Crystals of space group P-6m2 screened for a given shear modulus

The question is which of 9 crystals of space group P-6m2 has a shear modulus of 38.43 GPa, within 1.00 GPa. The shear modulus is calculated for one candidate at a time with r2SCAN+rVV10 in VASP.

From earlier calculations, the following values of formation energy are available for the candidates:

```
candidate  formation energy (eV/atom)
W3MoS8                          −1.00
W3MoSe8                         −0.64
BP                              −0.08
BN                              −1.45
W3MoO8                          −2.09
SiSnC2                           1.04
B2PN                             0.07
W3MoTe8                         −0.14
SiPbC2                           1.53
```

Earlier results for crystals of space group P-6m2 show that those with a higher formation energy mostly have a lower shear modulus. This was used to guide the choice of candidates.

The first candidate is SiPbC2, for which 25.96 GPa is obtained. Too low a value is found, so the search moves to a lower formation energy. For SiSnC2, with 1.04 eV/atom, 38.62 GPa is obtained. The target of 38.43 GPa is met within the tolerance, so this crystal is the one that was looked for.